One candidate at a time, the mean nearest-neighbour distance of 10 crystals of space group P1 is calculated with HSE06 in the unnamed plane-wave code until one comes to 2.17 Å, within 0.03 Å. The mean atomic mass of each candidate is already known and is listed below.

\begin{tabular}{lr}
\hline
candidate & mean atomic mass (u) \\
\hline
Zn3Be3Te4Se2 & 74.3 \\
ScAlCu2SeS3 & 46.8 \\
ZrTiV2O8 & 30.7 \\
TaV3O10 & 35.3 \\
Al5GaIn2Sb4As4 & 76.3 \\
Al8Ag3Au4Pt & 95.2 \\
Ti3GeN4O2 & 30.4 \\
InCuSeS & 72.3 \\
In4Cu4TeSe3S4 & 75.4 \\
In4Cu4Te3SeS4 & 81.5 \\
\hline
\end{tabular}

Trend from earlier results, limited to crystals of space group P1: higher mean atomic mass, mostly larger mean nearest-neighbour distance. Candidates are picked accordingly. For TaV3O10, the first candidate, the mean nearest-neighbour distance comes out as 1.72 Å. The value is below the target, so InCuSeS comes next. Its mean atomic mass, 72.3 u, is higher, and its result is 2.39 Å. The value is above the target, so ScAlCu2SeS3 comes next. Its mean atomic mass, 46.8 u, is lower, and its result is 2.32 Å. Outcome: none. Interval for the mean atomic mass, from the results and the search rule: 35.3 u to 46.8 u. Untried candidates in that interval: none. Closest result: ScAlCu2SeS3, 2.32 Å.